We want to know at which pressure the density of Cu3Ir (Cmmm) comes to 12.78 g/cm³, allowing a deviation of 0.03 g/cm³. Calculations with r2SCAN in GPAW 26.7.0 give the answer. You may choose only among 0, 4, 8 and 12 GPa, since no other settings can be run.

A first calculation at 0 GPa yields 12.54 g/cm³.

We know that pressure raises the density. With the current value too low, this points to 8 GPa as the next setting, which gives 13.02 g/cm³.

From the last two runs, a linear estimate gives about 4.0 GPa. The run at 4 GPa, the nearest setting available, yields 12.79 g/cm³.

That is close enough to 12.78 g/cm³, and no further runs are needed.